The question is which of 12 point defects in crystals that contain gallium reaches a defect formation energy of 2.74 eV to within 0.20 eV. Candidates are calculated one after another with PBEsol in the unnamed plane-wave code.

The maximum shift of a host atom of each candidate is known from earlier calculations and is listed below.

```
candidate      crystal structure                                                                     defect  max. shift of a host atom (Å)
Al3Ga2InAs2P4                 P1                                 Al vacancy (site 3 of 3), cell of 35 atoms                           0.58
Ga3InAs4                   P-43m                                               As vacancy, cell of 31 atoms                           0.98
ScZn3GaO6                    R3m                          Ga-on-Zn antisite (site 3 of 3), cell of 33 atoms                           0.10
Al2Ga4P5N                     C2                                          Ga interstitial, cell of 37 atoms                           0.28
AlGa2InO6                     R3                                  O vacancy (site 1 of 2), cell of 39 atoms                           0.49
GaP                     wurtzite                                           H interstitial, cell of 37 atoms                           0.48
GaN                     wurtzite  Li interstitial, +2% biaxial strain in the (0001) plane, cell of 37 atoms                           0.11
Ga4CdO7                     C2/c                                           O interstitial, cell of 25 atoms                           0.80
AlGaIn2N4                   P2_1                                          Al interstitial, cell of 33 atoms                           1.43
ZnGaAgSe3                     Cm                                        Ga-on-Ag antisite, cell of 36 atoms                           0.37
Ga3InCu4O8                  P2/m                          In-on-Ga antisite (site 2 of 3), cell of 32 atoms                           0.15
AlGa3In2As6                   Cm                          Ga-on-In antisite (site 1 of 2), cell of 36 atoms                           0.15
```

Within point defects in crystals that contain gallium, the maximum shift of a host atom and the defect formation energy have so far tended to rise together, those with a larger maximum shift of a host atom mostly having a higher defect formation energy. This informs the selection.

1. The Li interstitial in GaN is calculated first, giving a defect formation energy of 1.86 eV.
2. The result falls short of the target. The next candidate therefore has a larger maximum shift of a host atom: the Ga-on-Ag antisite in ZnGaAgSe3 (0.37 Å), which gives 0.69 eV.
3. The outcome for the Ga-on-Ag antisite in ZnGaAgSe3 runs counter to the expected tendency. Clearly more than the maximum shift of a host atom matters here. The search is continued. Since the value lies below the target, the As vacancy in Ga3InAs4 is chosen for its larger maximum shift of a host atom of 0.98 Å. Its result is 2.70 eV.

This crystal is therefore the one sought, and no further candidates are examined.